**Screening films with (100) faces by ionisation energy**

Among 11 films with (100) faces, we want one whose ionisation energy is 5.01 eV, within 0.06 eV. The ionisation energy is calculated for each candidate in turn, with r2SCAN in VASP. The band gap for each candidate is already known from earlier calculations:

| candidate | crystal structure | film | band gap (eV) |
|---|---|---|---|
| In3As2P(100) | Imm2 | 8.5 Å | 1.3 |
| In3SbAsP(100) | Imm2 | 10.9 Å | 0.8 |
| Cs2PdI6(100) | I4/mmm | 18.5 Å | 0.7 |
| NbCrO4(100) | I-4m2 | 3.9 Å | 1.7 |
| SrCl2(100) | Pnnm | 6.6 Å | 5.8 |
| In5Sb3P2(100) | Imm2 | 6.6 Å | 0.6 |
| CsCSN(100) | Pnma | 11.9 Å | 4.9 |
| Sr2TiSnO6(100) | P4/mbm | 8.5 Å | 2.8 |
| ZnCd2Se2S(100) | I-4m2 | 6.3 Å | 2.0 |
| SrHfO3(100) | Pnma | 8.7 Å | 4.1 |
| Ga2In3P5(100) | C2 | 13.5 Å | 1.4 |

The choice is guided by earlier results for films with (100) faces, where a larger band gap usually came with a higher ionisation energy.

For the first candidate, ZnCd2Se2S(100), the ionisation energy is 5.87 eV. That is too high, so we move to a crystal with a smaller band gap: In5Sb3P2(100), at 0.6 eV. It gives 5.04 eV. So this is the one, and the search ends here.